Which share of Al replaced by Ga gives Al2SbAs (P-4m2) a maximum zone-centre vibration frequency of 349 cm⁻¹ within 4 cm⁻¹? Runs with PBE in VASP answer this. Calculations can be run at 0, 25, 50, 75 and 100 % and at no other settings.

The first run, at 25 %, gives 338 cm⁻¹.

The result is too low, but a single run does not give the direction. At 0 %: 349 cm⁻¹.

That matches 349 cm⁻¹ within tolerance, and the search stops here, after two runs.